Search over biaxial strain in the (010) plane for a chosen effective hole mass of TiSi3O8 (C2/m)

For TiSi3O8 (C2/m), the biaxial strain in the (010) plane that gives an effective hole mass of 1.670 mₑ, within 0.010 mₑ, is sought with LDA calculations in CP2K. The geometries come from an earlier relaxation with PBE. Runs can be made at 0, +0.75, +1.5 and +2.25 % and at no other settings.

A first calculation at 0 % yields 1.534 mₑ.

The first run sat at the edge of the settings and fell short. Only one side is left to try. +1.5 % comes next and yields 1.676 mₑ. That meets the target of 1.670 mₑ within tolerance. The search stops here, after two runs.